**Which biaxial strain in the (001) plane gives TaCo3Ni3Mo (Pm) the volume per atom we want**

The question is at which biaxial strain in the (001) plane the volume per atom of TaCo3Ni3Mo (Pm) reaches 11.612 Å³, within 0.020 Å³. I answered it with PET-OMat-S calculations in UPET 0.3.1. At the moment the only settings I can compute are -2.25, -1.5, -0.75 and 0 %.

I started at 0 %. That gives 11.863 Å³. Right now the value is too high. Since stretching a crystal usually gives it more volume, I moved to -1.5 %. The value there is 11.649 Å³. The change went the right way but fell short. Going on to -2.25 % gives 11.550 Å³. No setting meets the tolerance. -2.25 % and -1.5 % are neighbours, and the target of 11.612 Å³ falls between their results. Both miss it by too much. The nearest is -1.5 % at 11.649 Å³. Interpolating linearly, the target would be reached near -1.78 %.